Finding the biaxial strain in the (100) plane that gives SiGe (Pmma) the wanted density

To find the biaxial strain in the (100) plane that brings the density of SiGe (Pmma) to 3.783 g/cm³, within a tolerance of 0.009 g/cm³, a sequence of PBE calculations was run with VASP. Only the settings -3, -2, -1 and 0 % are accessible to the calculations, which restricts the comparison to these points.

The first run, at -2 %, gives 3.899 g/cm³.

The result so far was too high, and since stretching a crystal usually lowers its density, the next run used -1 %, which gave 3.841 g/cm³.

The last two results, joined by a straight line, point to a setting of about 0.0 %. The nearest one, 0 %, gives 3.782 g/cm³.

This lies within the tolerance, and the search ended there.